Task: find which of 12 crystals that contain potassium has a band gap of 0.9 eV, within 0.1 eV. Band gap is calculated one candidate at a time with PBEsol in PySCF. Geometries come from an earlier relaxation with PBE.

Known mean atomic mass for all candidates is listed below.

| candidate | structure | mean atomic mass (u) |
|---|---|---|
| KBrO3 | R3m | 33.4 |
| KF | rock salt | 29.0 |
| Cs2KScH6 | Fm-3m | 35.6 |
| KSbSe2 | P2/c | 79.7 |
| CsRbKScH6 | F-43m | 30.8 |
| K2AgBi | Cmcm | 98.8 |
| Rb2KScH6 | Fm-3m | 26.1 |
| KTaO3 | cubic perovskite | 53.6 |
| K3ScI6 | Fm-3m | 92.4 |
| K5BrCl4 | R-3m | 41.7 |
| K3LuI6 | Fm-3m | 105.4 |
| KNbO3 | R3m | 36.0 |

In earlier results for crystals that contain potassium, the mean atomic mass and the band gap mostly move in opposite directions. A candidate with a higher mean atomic mass is therefore expected to have a smaller band gap.

CsRbKScH6 is calculated first and gives 2.6 eV. The result is above target. Next is KSbSe2, with a higher mean atomic mass of 79.7 u, giving 1.0 eV. The target is met within the tolerance, and this crystal ends the search.